**Adjusting the strain along [0001] under uniaxial stress to set the mean nearest-neighbour distance of HfCuN2 (P3m1)**

To determine at which strain along [0001] under uniaxial stress the mean nearest-neighbour distance of HfCuN2 (P3m1) comes to 2.014 Å (within 0.002 Å), we performed a series of PBE calculations with Quantum ESPRESSO. Runs can be carried out only at -4.5, -3, -1.5 and 0 %, with no intermediate settings.

At 0 %, the initial run returns 2.024 Å. So far the value is too high. It is known that stretching a crystal usually moves its atoms apart, and the search therefore continues with -1.5 %, for which we obtain 2.013 Å. With 2.013 Å at -1.5 %, the target of 2.014 Å is reached after two runs.